Among 12 crystals that contain selenium, the one with a band gap of 2.3 eV, within 0.1 eV, is sought. The band gap is calculated with PBEsol+D3(BJ) in PySCF 2.15.1 for one candidate at a time. Prior to these calculations, all structures were relaxed with PBEsol. The mean atomic mass of each candidate is already known and is listed in the following table.

<table>
<tr><th>candidate</th><th>structure</th><th>mean atomic mass (u)</th></tr>
<tr><td>CdSe</td><td>zinc blende</td><td>96</td></tr>
<tr><td>ZnSe</td><td>zinc blende</td><td>72</td></tr>
<tr><td>La2CuAuSe4</td><td>Pma2</td><td>107</td></tr>
<tr><td>AlGaIn2Se6</td><td>P-6m2</td><td>80</td></tr>
<tr><td>La2CuAgSe4</td><td>Pma2</td><td>96</td></tr>
<tr><td>La4Cu2AgAuSe8</td><td>P2</td><td>101</td></tr>
<tr><td>K2Se</td><td>antifluorite</td><td>52</td></tr>
<tr><td>In2Se3</td><td>P6_1</td><td>93</td></tr>
<tr><td>Zn2Cd2SeS3</td><td>P3m1</td><td>66</td></tr>
<tr><td>Sr3SeO2</td><td>P-3m1</td><td>62</td></tr>
<tr><td>ZnSe</td><td>wurtzite</td><td>72</td></tr>
<tr><td>K4SeS</td><td>P4/mmm</td><td>45</td></tr>
</table>

Earlier results for crystals that contain selenium show that those with a higher mean atomic mass mostly have a smaller band gap. This is used to guide the choice of candidates.

The calculation of AlGaIn2Se6 is carried out first and gives 0.0 eV.

The last result falls short of the target. A candidate with a lower mean atomic mass is therefore calculated: K4SeS (45 u), which yields 2.3 eV.

The target is thereby met within the tolerance, and this crystal is taken as the one looked for.